Finding a target transverse speed of sound among crystals of space group R-3m

To find a crystal with a transverse speed of sound of 3.15 km/s, within 0.05 km/s, candidates from a set of 9 crystals of space group R-3m are calculated one by one. The calculations use WC in SIESTA 5.4.2. For every candidate, the mean atomic mass is already known. It is given in the following table.

```
candidate,mean atomic mass (u)
MgSnN2,42.8
Sn2SeS3,68.8
NaSbSe2,75.7
Tl2BrCl,131.0
TiCuO2,35.9
LiYS2,40.0
NaYS2,44.0
ZnSnS2,62.1
InAgS2,71.7
```

Among crystals of space group R-3m, earlier results suggest that the transverse speed of sound mostly falls as the mean atomic mass rises. The search uses this to choose the next candidate.

For the first candidate, MgSnN2, the calculation gives 4.45 km/s. The last result is too high, so a crystal with a higher mean atomic mass is next: NaSbSe2, whose mean atomic mass is 75.7 u. It gives 2.17 km/s. A linear estimate from the last two results places the target near a mean atomic mass of 61.6 u. The closest remaining candidate is ZnSnS2, at 62.1 u. It gives 2.36 km/s. Too low, so the next choice is NaYS2, whose mean atomic mass is lower (44.0 u). The result is 3.12 km/s. This crystal fits the search, and no further candidates are needed.